For CoCu (R-3m), we are looking for the strain along [11-20] under uniaxial stress that gives a uniaxial stress of -3.98 GPa within 0.30 GPa. Each run is a PBE calculation in VASP 6.6.1. We can carry out the calculations at -1.5, -0.75, +0.75 and +1.5 %, and at no other settings.

The first run, at -0.75 %, gives -1.79 GPa. So far the result is too high. Since more stretching needs more tensile stress, we moved to -1.5 % next, and that gave -3.79 GPa. With that inside the tolerance, we can stop. The search used two runs altogether.